Using MACE at the MACE-MPA-0 level, we calculate the formation energy of 12 crystals that contain platinum one at a time until a value of -0.557 eV/atom, within 0.030 eV/atom, is found.

The table below gives the volume per atom of each candidate, taken from previous calculations.

```
candidate	volume per atom (Å³)
ZrPt (Cmcm)	19.4
Fe3NiPt3Ir (P2/m)	13.9
CoNi2Pt (Pmmm)	12.3
Li6PtPb2 (P-62m)	18.7
Ni4Pt4Ge3Sn5 (Pm)	18.0
Pd5Pt3Si4 (P3m1)	15.4
Ni6PtIrSi8 (Pm)	12.8
TiPtSiGe (Pmn2_1)	16.2
Fe2NiPt (R3m)	13.0
SmGa3Pt (I-4m2)	18.8
FeCo2Pt (Pmm2)	12.7
Cu2Pt (Immm)	13.3
```

For crystals that contain platinum, earlier data suggest that the formation energy is mostly lower where the volume per atom is larger, which is used to direct the search.

The first candidate, FeCo2Pt, gives a formation energy of -0.053 eV/atom. Since the result lies above the target, the next candidate should have a larger volume per atom. The choice is TiPtSiGe (16.2 Å³), giving -0.564 eV/atom. The target is reproduced within the tolerance, and this crystal is accordingly selected.